The band gap of 8 crystals of four elements is computed candidate by candidate at the TPSS level in VASP 6.6.1 until a value of 0.51 eV within 0.03 eV is obtained. Earlier calculations provide the formation energy of every candidate, and these values are collected below.

<table>
<tr><th>candidate</th><th>structure</th><th>formation energy (eV/atom)</th></tr>
<tr><td>SiGe2SnO8</td><td>Imm2</td><td>-1.91</td></tr>
<tr><td>Sr2TiPbO6</td><td>P4/mmm</td><td>-2.40</td></tr>
<tr><td>Li5HfAs2N</td><td>P4/mmm</td><td>-0.80</td></tr>
<tr><td>InBAsP</td><td>Pmm2</td><td>0.17</td></tr>
<tr><td>GaInAsP</td><td>Pmm2</td><td>-0.26</td></tr>
<tr><td>Al2In2BiAs3</td><td>Pm</td><td>-0.19</td></tr>
<tr><td>ZrNb2VN4</td><td>P3m1</td><td>-1.20</td></tr>
<tr><td>Ba2TaInO6</td><td>P4/mmm</td><td>-2.69</td></tr>
</table>

In previous results for crystals of four elements, the formation energy and the band gap tend to move in opposite directions, so a higher formation energy is taken to indicate a smaller band gap when candidates are selected.

For Ba2TaInO6, chosen as the starting candidate, the band gap is found to be 0.72 eV. Since this result is too high, a crystal with a higher formation energy is selected next: Sr2TiPbO6, with -2.40 eV/atom, which gives 0.53 eV. This result is within the tolerance, so this crystal was identified as the one sought.